# Maximum zone-centre phonon frequency without LO shift of crystals that contain strontium: search for a target value

Which of 14 crystals that contain strontium has a maximum zone-centre phonon frequency without LO shift of 466 cm⁻¹, within 10 cm⁻¹? The maximum zone-centre phonon frequency without LO shift is calculated with MACE-MPA-0 in MACE, one candidate at a time. Earlier calculations provide the volume per atom of all candidates. They are listed here.

```
candidate           volume per atom (Å³)
Sr2ZrSnO6 (Fm-3m)                  14.26
SrTi2SnO6 (I-42m)                  12.29
SrSi2 (P6/mmm)                     22.96
Sr2HfNbO6 (P4/m)                   13.77
SrScGaO4 (I4mm)                    12.66
SrCaHf2O6 (P4/mmm)                 14.00
Sr2FeH6 (Fm-3m)                    11.34
SrTa2PbO6 (P4/mmm)                 13.52
Sr2ZrRuO6 (I4/m)                   13.48
BaSrZrNbO6 (Pmmm)                  14.51
Sr5Sb3O12 (P-1)                    14.78
Sr2HfSnO6 (Fm-3m)                  13.95
Ba2SrSn3O9 (P-3m1)                 14.39
Sr2PbO3 (Immm)                     18.16
```

Earlier results for crystals that contain strontium show that those with a larger volume per atom mostly have a lower maximum zone-centre phonon frequency without LO shift. This trend guided the choice of candidates.

For Sr2ZrRuO6, the first candidate, the maximum zone-centre phonon frequency without LO shift comes out as 720 cm⁻¹. The target lies below this value, so Sr5Sb3O12, at a larger volume per atom of 14.78 Å³, is calculated next: 710 cm⁻¹. This is too high, so a crystal with a larger volume per atom is next: Sr2PbO3, at 18.16 Å³. It gives 502 cm⁻¹. Too high, so the search moves to a larger volume per atom. SrSi2, with 22.96 Å³, gives 289 cm⁻¹. Over four runs, no crystal with the wanted volume per atom was found. The rule guiding the search, together with the results, puts this value between 18.16 Å³ and 22.96 Å³. None of the untried candidates lies in that interval. Sr2PbO3 came closest, at 502 cm⁻¹.